The question is at which biaxial strain in the (110) plane the volume per atom of CoCu2 (I4/mmm) reaches 11.209 Å³, within 0.008 Å³. This can be answered with calculations using PBEsol in GPAW. Runs can be set up at -1, 0, +1 and +2 %, but not at any setting other than these.

At 0 % the result is 11.114 Å³. So far the result is too low, and because stretching a crystal usually gives it more volume, the search moves to +1 %. That run gives 11.169 Å³. Drawing a straight line through the last two points puts the target near +1.7 %. I used +2 %, the closest available setting, and got 11.210 Å³. That falls within the tolerance around the target, which ends the search.